Among 14 crystals of space group Pm, we seek one whose density equals 7.204 g/cm³ within 0.100 g/cm³, evaluating the candidates one after another with LDA in VASP 6.6.1. The table below gives the known mean atomic mass of each candidate.

| candidate | mean atomic mass (u) |
|---|---|
| Zr2HfMoSi4 | 71.15 |
| CdCuSn2O4 | 59.67 |
| Mg3Cd5S8 | 55.72 |
| AlBN2 | 16.45 |
| Zr2HfNbSi4 | 70.77 |
| Ga2AsP | 61.34 |
| HfTi3Si4 | 54.30 |
| AlInAsP | 61.92 |
| Zn5CdHg2S8 | 68.56 |
| Mg2Sc2AlGaO8 | 25.94 |
| V2NiPtSi4 | 58.50 |
| La2LuYO6 | 63.77 |
| YSc6AlN8 | 31.11 |
| Al2InSbAs4 | 73.78 |

Since earlier results for crystals of space group Pm show a higher mean atomic mass mostly accompanying a higher density, the search among them relied on this tendency.

1. The first candidate is La2LuYO6, whose density comes out as 7.619 g/cm³.
2. With the result too high, the search moves to V2NiPtSi4, whose mean atomic mass of 58.50 u is lower, and obtains 7.147 g/cm³.

Its value matches the target of 7.204 g/cm³ within the tolerance, so this crystal is the one the search was looking for.